The aim was to find the biaxial strain in the (0001) plane at which the density of Ta2NbWTe3Se2S3 (P3m1) reached 7.961 g/cm³, within 0.020 g/cm³. Calculations with rVV10 in the unnamed plane-wave code were used to answer this. The workflow allowed runs at -3, -2, -1 and 0 % and at no other settings.

Starting at -1 %, the calculated value was 7.705 g/cm³. At this point the result was too low. It is known that stretching a crystal usually lowers its density. The search therefore moved to -2 %, which gave 7.831 g/cm³. Following a straight line through the last two points, the target was expected at about -3.0 %. The next run, at -3 %, gave 7.959 g/cm³. This value was accepted as within the tolerance, which ended the search.